This section determines the strain along [001] under uniaxial stress for which V2Co3Cu3 (C2/m) has a mean nearest-neighbour distance of 2.450 Å, with a tolerance of 0.001 Å. The calculations were done with SIESTA at the PBE level. Calculations are available only at the following settings: -4.5, -3, -1.5 and 0 %.

The first run, at 0 %, gives 2.443 Å.

Because the first run was made at an end setting and gave a value below the target, the search can continue on one side only. The next run uses −3 % and gives 2.458 Å.

The linear estimate is −1.4 %. The next run is therefore at −1.5 %, and it gives 2.450 Å.

This is within the tolerance, and the search ends.